The question is which of 10 crystals that contain zinc reaches a volume per atom of 23.468 Å³, within 0.700 Å³. I compute the candidates one by one with PBEsol in VASP 6.6.1. The table gives the known mean atomic mass of each candidate.

\begin{tabular}{lrr}
\hline
candidate & structure & mean atomic mass (u) \\
\hline
ZnBe3O4 & I-42m & 20 \\
Zn8Te7Se & Pmm2 & 93 \\
ZnGeO3 & R-3 & 37 \\
Zn2Pb2SbAsP2 & P1 & 100 \\
ZnCd6HgSe8 & P1 & 98 \\
CaZnGeSb2 & P-6m2 & 84 \\
Mg4ZnSe2S3 & Imm2 & 42 \\
Mg2ZnHgSe4 & Cm & 79 \\
NaZnHF2 & Pmmm & 25 \\
Mg2ZnCd3Te2Se4 & Cm & 85 \\
\hline
\end{tabular}

I chose candidates with this in mind: among crystals that contain zinc, earlier results show that the volume per atom is mostly larger where the mean atomic mass is higher. My first calculation is for Zn8Te7Se and gives 27.221 Å³. To bring the value down, I pick Mg2ZnHgSe4, with a lower mean atomic mass (79 u), and get 25.851 Å³. Too high, so next comes Mg4ZnSe2S3 with a lower mean atomic mass of 42 u, giving 23.148 Å³. So this crystal is the one I was looking for, found after three runs.